### The formation energy of crystals of space group Cmm2 and the choice of a crystal

Which of 14 crystals of space group Cmm2 reaches a formation energy of −1.869 eV/atom, within 0.090 eV/atom, is settled by calculation. With LDA in Quantum ESPRESSO 7.5, the candidates are treated one at a time. For every candidate the mean atomic mass is already known, and the table below lists it.

\begin{tabular}{lr}
\hline
candidate & mean atomic mass (u) \\
\hline
IrRu2MoO8 & 51.5 \\
TiTaW2 & 149.1 \\
AlGa3P2N2 & 40.8 \\
CaZrCo5Ni5 & 60.0 \\
VIrRu2O8 & 47.8 \\
Y3Sc5N8 & 37.7 \\
CaTaCo5Ni5 & 67.4 \\
Y3Al5N8 & 32.1 \\
HfTa2NbO8 & 63.4 \\
CaHfCo5Ni5 & 67.2 \\
TiTaWMo & 127.2 \\
TiIrRu2O8 & 47.5 \\
TiTaNbMo3 & 101.6 \\
NbIrRu2O8 & 51.3 \\
\hline
\end{tabular}

Earlier results for crystals of space group Cmm2 show that those with a higher mean atomic mass mostly have a higher formation energy. This guides the choice of the next candidate. The search starts with NbIrRu2O8. Its formation energy is −1.753 eV/atom. Since the value is too high, the next candidate is TiIrRu2O8, with a lower mean atomic mass of 47.5 u. Its result is −1.813 eV/atom. This crystal is therefore the one we were looking for.